# Finding a crystal with a given elastic constant C11 among crystals of three elements

To find which of 11 crystals of three elements reaches an elastic constant C11 of 108.7 GPa within 10.0 GPa, candidates are calculated in turn with SevenNet-0 in SevenNet.

Previous calculations supply the volume per atom of all candidates, as shown in the table below.

| candidate | volume per atom (Å³) |
|---|---|
| HfVGe2 (P4/mmm) | 18.26 |
| HfRu2Si2 (I4/mmm) | 15.58 |
| Hf2Nb3N5 (I4/mmm) | 11.38 |
| TaSi4Ge5 (I-4m2) | 22.33 |
| Sr4As2O (I4/mmm) | 28.02 |
| Zn2In2O5 (P6_3/mmc) | 13.48 |
| ScAuO2 (R-3m) | 14.26 |
| Sc2GaN3 (P-3m1) | 10.83 |
| NiP2O6 (P-31m) | 8.92 |
| TiSn3Te8 (R-3m) | 33.57 |
| TiAl2Ag (I-4m2) | 16.46 |

Among crystals of three elements, a larger volume per atom has mostly gone together with a lower elastic constant C11 in earlier results, and the search uses this as a guide.

We begin with Sc2GaN3, for which the calculation gives 339.7 GPa. Since the last result is too high, TaSi4Ge5 is chosen next for its larger volume per atom of 22.33 Å³. The calculation gives 112.2 GPa. That value is close enough to the target of 108.7 GPa, so this crystal is the one sought.